Among 11 films with (100) faces that contain oxygen, we look for one whose electron affinity is 2.092 eV, to within 0.100 eV. Each candidate is calculated separately with WC, using SIESTA 5.4.2. All structures had first been relaxed with PBE, and the calculations were then done on those structures.

Earlier calculations provide the band gap of every candidate, which we collect here.

| candidate | crystal structure | film | band gap (eV) |
|---|---|---|---|
| Sr2TiSnO6(100) | I4/m | 8.5 Å | 2.32 |
| ZrO2(100) | P4_2/nmc | 5.4 Å | 2.62 |
| LaAlO3(100) | I4/mcm | 10.8 Å | 3.68 |
| Al2O3(100) | C2/m | 11.6 Å | 4.23 |
| HfO2(100) | P4_2/nmc | 7.2 Å | 3.66 |
| LaNbSi2O8(100) | I-4m2 | 3.5 Å | 1.14 |
| ZrHfO4(100) | P2_1 | 15.3 Å | 3.39 |
| SiGeO4(100) | Cmmm | 9.2 Å | 2.17 |
| LaClO(100) | P4/nmm | 10.3 Å | 4.09 |
| VMnO4(100) | Pmn2_1 | 5.7 Å | 0.42 |
| VPO4(100) | I-4 | 5.2 Å | 0.67 |

In earlier results for films with (100) faces that contain oxygen, crystals whose band gap is larger mostly have an electron affinity that is smaller. This gives us a reasonable order in which to try the candidates.

Our starting candidate is LaClO(100). Its electron affinity turns out to be 1.479 eV. Since the value is too low, the next candidate should have a smaller band gap. We take HfO2(100), with 3.66 eV, which gives 2.141 eV. With this, the target of 2.092 eV is met, and the search among the crystals ends.